**Tuning the lattice thermal conductivity at 300 K of AlBN2 (R3m) through the strain along [0001] under uniaxial stress**

Using PBEsol in VASP, we search for the strain along [0001] under uniaxial stress at which the lattice thermal conductivity at 300 K of AlBN2 (R3m) equals 32.2 W/(m K) to within 0.1 W/(m K). In answering this, we are restricted to the settings at which a run can be made, namely -1, -0.5, 0, +0.5 and +1 %.

Starting at -1 %, we obtain 30.7 W/(m K). The first run was made at one end of the range of settings, and its value came out too low. Only settings on one side of it are left to try, so we turn next to 0 %, which gives 32.2 W/(m K). The result therefore lies close enough to the target of 32.2 W/(m K), and we stop after two runs.